# Search over biaxial strain in the (100) plane for a target volume per atom in Cu2P2O7 (C2/m)

This search aimed to find the biaxial strain in the (100) plane that brings the volume per atom of Cu2P2O7 (C2/m) to 11.77 Å³, within 0.02 Å³. All runs used CHGNet 0.3.0 in the chgnet package. The possible settings were -1, -0.5, 0, +0.5 and +1 %, and runs were restricted to these.

A first run was made at 0 % and gave 11.51 Å³.

Because stretching a crystal usually gives it more volume and the last result was too low, the next setting followed directly: +0.5 %. Its run gave 11.76 Å³. This was close enough to 11.77 Å³, which ended the search after two runs.